## Matching a wanted mean nearest-neighbour distance within a set of crystals that contain silicon

The question was which of 13 crystals that contain silicon had a mean nearest-neighbour distance of 2.6441 Å, within 0.0400 Å. The mean nearest-neighbour distance was calculated with OFR2 in VASP 6.6.1, one candidate at a time.

Before the search, the mean atomic mass of every candidate was available. These values are listed in the table that follows.

<table>
<tr><th>candidate</th><th>mean atomic mass (u)</th></tr>
<tr><td>SnSiO4 (Pmma)</td><td>35.1</td></tr>
<tr><td>WMoSi2Ge2 (Amm2)</td><td>80.2</td></tr>
<tr><td>Nb4Co4SiGe3 (P-43m)</td><td>71.1</td></tr>
<tr><td>CoNiPtSi6 (P3m1)</td><td>53.5</td></tr>
<tr><td>CoSi (Pnma)</td><td>43.5</td></tr>
<tr><td>Si2GeC (P-4m2)</td><td>35.2</td></tr>
<tr><td>CdSiP2 (I-42d)</td><td>50.6</td></tr>
<tr><td>Be2SiGeAs4 (I-4)</td><td>52.3</td></tr>
<tr><td>BaMgSi3 (I-4m2)</td><td>49.2</td></tr>
<tr><td>SnSiO4 (P4_122)</td><td>35.1</td></tr>
<tr><td>Cu2HgSiS4 (I-42m)</td><td>60.5</td></tr>
<tr><td>CdAu2SiTe4 (I-42m)</td><td>130.6</td></tr>
<tr><td>Ni3PtSi8 (Pm-3m)</td><td>49.7</td></tr>
</table>

For crystals that contain silicon, earlier work had found that the mean nearest-neighbour distance tended to be larger when the mean atomic mass was higher. This served as a guide in choosing candidates.

For Be2SiGeAs4, the first candidate, the mean nearest-neighbour distance was 2.2853 Å. As the value was below the target, Nb4Co4SiGe3 was calculated next, having a higher mean atomic mass, 71.1 u. It gave 2.4295 Å. The result fell short of the target, and a candidate with a higher mean atomic mass was chosen, WMoSi2Ge2 at 80.2 u. This gave 2.6194 Å. The crystal examined last was accordingly the one being looked for.